### Screening crystals that contain iodine for a given formation energy

The aim is to find, among 13 crystals that contain iodine, one whose formation energy equals -0.58 eV/atom within 0.06 eV/atom. Candidates are calculated one at a time with PBE, using the unnamed code. Earlier calculations provide the volume per atom of each candidate, listed as follows.

```
candidate   structure  volume per atom (Å³)
Rb2HfI3Cl3       Fmm2                 40.01
Sc8P3I3          C2/m                 23.79
Cs2ZrI2F4      P4/mmm                 29.26
LiI3O8            P-4                 15.65
K2SnPbI6       P4/mmm                 50.58
K3IBr2          P-3m1                 40.42
Cs2Pb2I5Br     I4/mmm                 50.76
BaPI               Cc                 36.78
CaAg2IN        P4/mmm                 20.78
Pt8PI             P-4                 16.88
Ca2CuI2Cl4     I4/mmm                 32.76
Hf2Ge2PI         P4mm                 20.67
Cs2HgPdI6      I4/mmm                 44.89
```

For crystals that contain iodine, earlier results indicate that the formation energy is mostly lower where the volume per atom is larger. This trend guides the search.

BaPI is calculated first and gives a formation energy of -0.80 eV/atom. The value is too low. We therefore turn to Ca2CuI2Cl4, whose volume per atom is smaller at 32.76 Å³, and obtain -1.48 eV/atom. Contrary to the rule of thumb, Ca2CuI2Cl4 moved the result away from the target. The volume per atom thus does not determine the outcome alone, and the search goes on. To raise the result, we select LiI3O8, with a smaller volume per atom of 15.65 Å³. Its value is -0.56 eV/atom. The search is thus complete after three runs, with this crystal as the result.